Calculations with the unnamed code at the PBEsol level are applied to 11 point defects in crystals that contain aluminium, one at a time, to find a crystal whose substitution energy is 1.081 eV within 0.090 eV.

For each of the candidates, the change in volume per atom has already been calculated in earlier work, and these values are collected in the table below.

```
candidate  crystal structure                      defect  change in volume (%)
Ti3Al               P6_3/mmc   W-doped, cell of 24 atoms                −0.541
Al2Ru                 I4/mmm  Ge-doped, cell of 48 atoms                 0.082
AlSb             zinc blende  Pb-doped, cell of 54 atoms                 1.266
GaAlAs2                 P3m1  Pb-doped, cell of 48 atoms                 1.887
Al                    I4/mmm  In-doped, cell of 36 atoms                 1.653
AlN                 wurtzite  Se-doped, cell of 48 atoms                 3.918
Al3Pt2                 P-3m1  Pb-doped, cell of 45 atoms                 1.583
AlNi               CsCl type  Mn-doped, cell of 32 atoms                 0.201
Zr2Al4C5                R-3m   B-doped, cell of 33 atoms                 1.353
AlRu               CsCl type  Co-doped, cell of 32 atoms                −0.756
TaNb3Al12               P2/m  Ga-doped, cell of 32 atoms                −0.025
```

Among point defects in crystals that contain aluminium, earlier results indicate that a larger change in volume per atom mostly goes together with a higher substitution energy, which served as a guide in selecting the next candidate. Co-doped AlRu is taken as the first candidate and yields 0.089 eV. As the result falls short of the target, the search turns to a crystal with a larger change in volume per atom, namely Ge-doped Al2Ru (0.082 %), and obtains 0.691 eV. Drawing a straight line through the two most recent results places the target at a change in volume per atom of roughly 0.625 %, which leads to Mn-doped AlNi (0.201 %) and a result of 1.040 eV. As this result meets the target within the tolerance, this crystal is the one being looked for, and the search was complete after three runs.